# Screening crystals that contain nickel for a target Debye temperature

The task is to find, among 12 crystals that contain nickel, a crystal whose Debye temperature is 482.4 K to within 7.0 K. The Debye temperature is computed with PBE in VASP 6.6.1, one crystal after another.

The mean nearest-neighbour distance of every candidate is already known from previous calculations. The values are collected here:

| candidate | mean nearest-neighbour distance (Å) |
|---|---|
| Al3NiCu (P3m1) | 2.4465 |
| Ni3Ge (Cu3Au type) | 2.5305 |
| NiMo3 (Cu3Au type) | 2.7391 |
| TiNi3 (Cu3Au type) | 2.5517 |
| LiNi3H4 (Pm-3m) | 1.8542 |
| NiCuTe2 (P-3m1) | 2.6804 |
| Al2NiRu (Heusler) | 2.5537 |
| Ni3Si (Cu3Au type) | 2.4787 |
| NiRu2 (CdI2 type) | 2.6202 |
| AlNiCu (Imm2) | 2.5075 |
| CoNiPd (P3m1) | 2.5078 |
| Al3Ni (Cu3Au type) | 2.7187 |

Previous results for crystals that contain nickel indicate that the Debye temperature is mostly lower when the mean nearest-neighbour distance is larger. That helps us choose among the candidates.

Our first candidate, NiCuTe2, gives 233.8 K.

As the value falls short of the target, the next candidate is chosen with a smaller mean nearest-neighbour distance. This is LiNi3H4 (1.8542 Å), which yields 606.3 K.

That is too high, so the next candidate has a larger mean nearest-neighbour distance: Al3NiCu, with 2.4465 Å. It gives 562.1 K.

The value exceeds the target. Next is NiRu2, with a larger mean nearest-neighbour distance, namely 2.6202 Å. The calculation gives 485.8 K.

So this is the crystal we were looking for.